**Tuning the isotopically pure lattice thermal conductivity at 300 K of AlP (zinc blende) by strain along [110] under uniaxial stress**

The aim is to find the strain along [110] under uniaxial stress at which the isotopically pure lattice thermal conductivity at 300 K of AlP (zinc blende) reaches 86.15 W/(m K), within 0.10 W/(m K). This is determined by a series of PBEsol calculations in ABINIT. Calculations are available only at the following settings: -1, 0, +1 and +2 %.

A first calculation is made at 0 % and returns 86.55 W/(m K). This is above the target, and a single run does not show in which direction to move. A second run is therefore made at -1 %, giving 87.13 W/(m K). Drawing a straight line through the two most recent points, one expects the target at roughly +0.7 %. The run at +1 %, the nearest available setting, gives 85.92 W/(m K). The settings 0 % and +1 % are neighbours, and the target of 86.15 W/(m K) lies between their results, but neither result is within the tolerance. The closer of the two is +1 %, with 85.92 W/(m K). A linear interpolation between them reaches the target at about +0.6 %.

The table that follows lists each of the runs described above, ordered as they were performed.

```
strain (%)  lattice thermal conductivity at 300 K, single isotopes (W/(m K))
0                                                                      86.55
-1                                                                     87.13
1                                                                      85.92
```